Among 15 crystals that contain titanium, we seek one with a formation energy of -2.9247 eV/atom to within 0.1000 eV/atom, calculating the formation energy with PBE in VASP 6.6.1 for one candidate at a time.

The mean nearest-neighbour distance of each candidate, known from earlier calculations, is listed below.

| candidate | mean nearest-neighbour distance (Å) |
|---|---|
| TiTaNb2O8 (Pm) | 1.9923 |
| TiV2H4 (I4_1/a) | 1.8207 |
| MgTi2ZnO6 (R3) | 1.9153 |
| TiTaAlC (R3m) | 2.3250 |
| HfTi2N3 (P2_1/m) | 2.1359 |
| ZrTiPb2O6 (P4/mmm) | 2.1635 |
| TiFeNi3Pt3 (P-4m2) | 2.6157 |
| Na2TiMoO6 (Pmm2) | 1.9435 |
| SrTiAl2O6 (P4/mmm) | 1.9795 |
| ZrTiSi2O8 (I-4m2) | 1.7125 |
| Hf3TiO8 (Cmmm) | 2.1492 |
| Hf2TiMoN4 (R3m) | 2.1933 |
| HfTi2MoC4 (P2/m) | 2.1852 |
| Ti2NiSi6 (Immm) | 2.4785 |
| Ti4WMo3C4N4 (P3m1) | 2.1674 |

Previous results for crystals that contain titanium reveal a positive correlation: those with a larger mean nearest-neighbour distance mostly exhibit a higher formation energy. This informs the order of evaluation.

The first candidate, ZrTiPb2O6, gives a formation energy of -2.3670 eV/atom. With the value too high, a smaller mean nearest-neighbour distance is sought, and TiTaNb2O8 (1.9923 Å) is selected. It returns -2.7028 eV/atom. A straight line through the last two results places the target at a mean nearest-neighbour distance of about 1.8792 Å. Of the remaining candidates, MgTi2ZnO6 (1.9153 Å) comes closest and gives -2.6916 eV/atom. The calculation for MgTi2ZnO6 runs against the rule of thumb, moving away from the target, so the mean nearest-neighbour distance cannot be the only guide. We continue with the remaining candidates. Since the result lies above the target, the next candidate should have a smaller mean nearest-neighbour distance. The choice is TiV2H4 (1.8207 Å), giving -0.2790 eV/atom. For TiV2H4, the value departed from the target rather than approaching it, which shows that the mean nearest-neighbour distance is not the sole factor. Further candidates are considered. With the value too high, a smaller mean nearest-neighbour distance is sought, and ZrTiSi2O8 (1.7125 Å) is selected. It returns -2.9493 eV/atom. The target is reproduced within the tolerance, and this crystal is accordingly selected.